We want the density of NbOsO4 (Cmmm) to come to 8.328 g/cm³, within 0.009 g/cm³, and ask which strain along [100] under uniaxial stress achieves this. The answer comes from PBE calculations in the unnamed code. Only the settings -1, 0, +1 and +2 % are open to calculation, and no values in between can be tried.

At +2 %, the starting point, the result is 8.310 g/cm³.

So far the value is too low. Physics gives a clear hint here: stretching a crystal usually lowers its density. Following that hint, we move to 0 % and obtain 8.394 g/cm³.

The target lies between the results at 0 % and +2 %, so we try +1 %, which lies between them. It gives 8.357 g/cm³.

Between +1 % and +2 % the result passes 8.328 g/cm³, but there is no setting in between to try, and neither end lies close enough. We report +2 % as the closest, with 8.310 g/cm³. A linear estimate places the target near +1.6 %.